The goal is the share of In replaced by Al at which In4BP5 (Cm) has a lattice parameter c of 9.71 Å, to within 0.03 Å. Runs use PBE in VASP. Settings available for runs: 0, 25, 50, 75 and 100 %. Intermediate values are not covered.

At 75 %, the calculation gives 9.38 Å. This falls short of the target. A run at 100 % is needed to see which way to go, and it yields 9.24 Å. A straight line through the two latest runs hits the target near 16 %, so the next run is at 25 %. It gives 9.70 Å. This meets the target of 9.71 Å within tolerance, and the search ends after three runs in total.

Below is the full list of runs described above, in chronological order.

| share replaced (%) | c (Å) |
|---|---|
| 75 | 9.38 |
| 100 | 9.24 |
| 25 | 9.70 |